This section looks at the minimum direct gap of Ba2NF (P-3m1). We look for the biaxial strain in the (0001) plane where it equals 3.519 eV, within 0.005 eV. All runs use GLLB-SC in GPAW. Before these calculations, the structures had been relaxed with a different method, PBE. Only the following settings are possible for the runs: 0, +1.5, +3 and +4.5 %.

We start at 0 %. The result is 3.625 eV. The search started at one end of the range, and the result was too high. That leaves only the settings on one side. I chose +1.5 % for the next run. The result was 3.618 eV. The result moved toward the target but fell short. We take a further step, to +3 %, and get 3.595 eV. The last step went the right way, but not far enough. So we go further, to +4.5 %. This gives 3.519 eV. So the target of 3.519 eV is met within the tolerance. It took four runs.

Here are all the runs, from first to last.

\begin{tabular}{lr}
\hline
strain (\%) & minimum direct gap (eV) \\
\hline
0 & 3.625 \\
1.5 & 3.618 \\
3 & 3.595 \\
4.5 & 3.519 \\
\hline
\end{tabular}